At which strain along [010] under uniaxial stress does the band gap of GaAlSb2 (Cm) come to 1.22 eV? We accept results within 0.02 eV. The calculations use HSE06@PBE in GPAW 26.7.0. The crystal structures were relaxed with r2SCAN before these calculations. Only the following settings are possible for the runs: -1.5, 0, +1.5 and +3 %.

At +1.5 %, the first run gives 1.01 eV.

That is too low. To find out which way to go, we make a second run at -1.5 %. The result is 1.21 eV. This is within the tolerance of the target, so the search ends.